Goal: the biaxial strain in the (100) plane that brings the volume per atom of Co3Pt2Si10 (I4/mmm) to 13.657 Å³, within 0.010 Å³. Each run is a calculation with r2SCAN in VASP. For reference, the settings that can be run are -1.5, -1, -0.5 and 0 %. Values in between cannot be computed directly.

The first run, at 0 %, gives 13.731 Å³. The value so far is too high. Since stretching a crystal usually gives it more volume, the next run moves to -1 %, which gives 13.575 Å³. A linear estimate from the last two points puts the target near -0.47 %. I run at -0.5 %, the closest setting, and get 13.652 Å³. The result is within the tolerance, so no further runs are needed. The search took three runs in total.

The table below lists all runs described above, in the order in which they were made.

| strain (%) | volume per atom (Å³) |
|---|---|
| 0 | 13.731 |
| -1 | 13.575 |
| -0.5 | 13.652 |